Data on Sc4AlIn3N8 (Cm): volume per atom versus share of In replaced by Ga

The search described below seeks the share of In replaced by Ga at which Sc4AlIn3N8 (Cm) has a volume per atom of 10.8 Å³, within 0.1 Å³, with every run done with PET-MAD-S 1.6+D3(BJ) in UPET. Runs are available at 0, 33.3, 66.7 and 100 % and at no other settings, which means the setting in question can only be one of these.

The search begins at 66.7 %, where the result is 10.5 Å³.

The result falls short of the target, and a second point is needed to tell which way to move. At 0 %, the value is 11.3 Å³.

A straight line through the last two runs reaches the target at about 42 %, so the nearest available setting, 33.3 %, is taken next and gives 10.8 Å³.

This lies within the tolerance, so the search ends here after three runs.